## Selecting from crystals that contain tellurium by density

Among 15 crystals that contain tellurium, we look for one with a density of 5.692 g/cm³, within 0.100 g/cm³. The density is calculated with MACE-MPA-0 in MACE for one candidate after another.

Before any calculation, we already know the mean atomic mass of each candidate, as listed below.

\begin{tabular}{lrr}
\hline
candidate & structure & mean atomic mass (u) \\
\hline
ZnTe & P6\_422 & 96.5 \\
ZnBe3TeSe2S & Cm & 51.3 \\
CdTe & rock salt & 120.0 \\
KGdTe2 & R-3m & 112.9 \\
Mg2AlCuTe4 & I-42m & 81.2 \\
Co3Te4 & Fd-3m & 98.2 \\
Sn4Pb6Te6Se3S & C2 & 137.6 \\
Zn4CdTe5 & I-4m2 & 101.2 \\
Mg2Pb4TeSe4S & Amm2 & 112.7 \\
FePb2TeSe2 & P3m1 & 126.0 \\
Mg6CdTe5Se2 & R3m & 75.3 \\
CsVAs2Te7 & C2 & 111.5 \\
Mn3TeO6 & R-3 & 38.8 \\
ZrTeO & I-4m2 & 78.3 \\
In2TeSe & Fmmm & 109.1 \\
\hline
\end{tabular}

A useful guide comes from earlier results for crystals that contain tellurium. Those with a higher mean atomic mass mostly have a higher density, so we pick candidates with this in mind. We begin with Zn4CdTe5, for which the calculation gives 5.396 g/cm³. The result is below the target. We therefore try In2TeSe, with a higher mean atomic mass of 109.1 u, and obtain 5.658 g/cm³. This value is within the tolerance, so this crystal is the one we wanted.